The lattice parameter c of GaB5P3N3 (P-6m2) is to be brought to 19.213 Å, within 0.050 Å, by adjusting the pressure. All runs use rev-vdW-DF2 in VASP. The runs were restricted to 0, 0.5, 1, 1.5 and 2 GPa, and no other settings can be evaluated.

At 1.5 GPa, the initial calculation yields 19.115 Å. At this stage the result is too low. It is known that pressure usually shortens the lattice parameters. The search therefore moves to 1 GPa, where the value is 19.354 Å. The results for the adjacent settings 1 GPa and 1.5 GPa enclose the target of 19.213 Å, yet both lie outside the tolerance. The search thus ends without a match. The better of the two is 1.5 GPa, at 19.115 Å. Linear interpolation between the results indicates a crossing at about 1.29 GPa.